The question is at which biaxial strain in the (100) plane the strain normal to the plane of PdIrSiGe (Pm) reaches -0.837 %, within 0.200 %. I answer it with MACE-MPA-0 calculations in MACE. The protocol allows runs at -2.4, -1.2, +1.2 and +2.4 % and at no other settings.

The first run, at -1.2 %, gives 0.958 %. The result so far is too high. Since a crystal that is stretched in a plane usually gets thinner across it, I move to +2.4 %, which gives -1.558 %.

A straight line through the last two runs reaches the target at about +1.4 %. The nearest available setting is +1.2 %, which gives -0.821 %. This is close enough to -0.837 %, so no further run is needed.